### Which of the crystals that contain antimony has the wanted longitudinal speed of sound

Using r2SCAN in GPAW, I went through 12 crystals that contain antimony one at a time to find one with a longitudinal speed of sound of 6.54 km/s, allowing 0.08 km/s.

The table below gives the known mean atomic mass of each candidate.

| candidate | mean atomic mass (u) |
|---|---|
| InSb (wurtzite) | 118 |
| Al4SbAs3 (P-43m) | 57 |
| SnSb (rock salt) | 120 |
| AlGa3Sb4 (P-43m) | 90 |
| Mg3Sb (Cu3Au type) | 49 |
| Ga3InSb3As (P3m1) | 96 |
| LiMgSb (half-Heusler) | 51 |
| Ga2SbP (P-4m2) | 73 |
| Al3SbP2 (P3m1) | 44 |
| Al4Bi2SbAs (P-42m) | 90 |
| In4SbAs3 (P-43m) | 101 |
| LiZnSb (half-Heusler) | 65 |

For crystals that contain antimony, a higher mean atomic mass had mostly gone with a lower longitudinal speed of sound in earlier results. I chose candidates with that in mind. The search began with LiMgSb, for which I got 4.20 km/s. The result fell short, so the next pick was Al3SbP2, which has a lower mean atomic mass (44 u). That gave 6.50 km/s. Since that was close enough to 6.54 km/s, this crystal was the one sought.